Calculations with HSE06@PBE, performed in GPAW 26.7.0, are used to find the biaxial strain in its plane that brings the band gap of Sb2Te2Se (single layer) to 1.090 eV within 0.010 eV. Prior to these calculations, all structures had been relaxed with PBEsol. Runs are possible at 0, +1.2, +2.4 and +3.6 % only, and no other settings were considered.

The first calculation, at +2.4 %, gives 1.032 eV. This value is too low. Since a single run does not show in which direction the setting must be changed, a second calculation is performed at 0 %, which gives 1.135 eV. The straight line through the two latest values crosses the target at roughly +1.0 %. Accordingly, +1.2 % is chosen as the nearest available setting, and 1.095 eV is obtained. The target value, 1.090 eV, is thus reached within the tolerance, and the search was stopped.